Our task is to find the biaxial strain in the (0001) plane for which the mean nearest-neighbour distance of AlGa3In2As6 (P3m1) comes to 2.476 Å, allowing a deviation of 0.001 Å. The calculations are done with PBEsol in VASP. The calculations can only be run at the following settings: -0.5, 0, +0.5 and +1 %.

The first run, at 0 %, gives 2.480 Å. The result so far is too high. Since stretching a crystal usually moves its atoms apart, the next setting should lie on the side that corrects this, so we ran -0.5 %, which gave 2.476 Å. This meets the target: at -0.5 %, the value is 2.476 Å. The search took two runs.